Finding the share of Li replaced by Mg at which the Young's modulus of Li (bcc) is 46 GPa, within 1 GPa, took several PBEsol calculations in VASP 6.6.1, which I describe below. I should add that I can only run the calculations at 0, 25, 50 and 75 % and at nothing in between.

To begin with I tried 0 %, which gave 11 GPa. Because the run at the end of the range already gave too low a value, the remaining candidates all lay on one side of it. Of those, 25 % was next, and it gave 18 GPa.

The value moved toward the target without reaching it, so the next run was at 50 %, further in the same direction, and came out at 43 GPa. The change was in the right direction, only too small, so I moved further to 75 %. That gave 46 GPa. Since this lies within the tolerance, the search was complete after four runs.